The task is to find, among 11 crystals of space group C222_1, a crystal whose mean nearest-neighbour distance is 2.66 Å within 0.05 Å. I run PBEsol in Quantum ESPRESSO for one candidate after another. The mean atomic mass of each candidate is already known and listed below.

```
candidate  mean atomic mass (u)
Li2HgGeO4                 43.89
AlGa2AsN2                 44.89
YGaSb2                   100.54
LaGaSb2                  113.04
SnSiO4                    35.13
Y3TaO7                    50.88
Al2BP3                    26.28
BaSrSi4                   56.22
AlPO4                     20.33
MgZnCdS3                  49.71
Na2ZnGeO4                 31.00
```

I choose the candidates using a trend from earlier results: among crystals of space group C222_1, the mean nearest-neighbour distance is mostly larger where the mean atomic mass is higher.

For Al2BP3, the first candidate, I get a mean nearest-neighbour distance of 2.12 Å.

This is too low, so I take a crystal with a higher mean atomic mass next: Y3TaO7, whose mean atomic mass is 50.88 u. It gives 2.09 Å.

Against the rule of thumb, Y3TaO7 takes me further from the target. The mean atomic mass alone does not decide the result, and I go on. Since the value is too low, I move to YGaSb2, whose mean atomic mass is higher at 100.54 u. The result is 2.86 Å.

I need a lower value, so I go to a crystal with a lower mean atomic mass. For BaSrSi4, with 56.22 u, I get 2.68 Å.

This is the crystal I was after, which ends the search.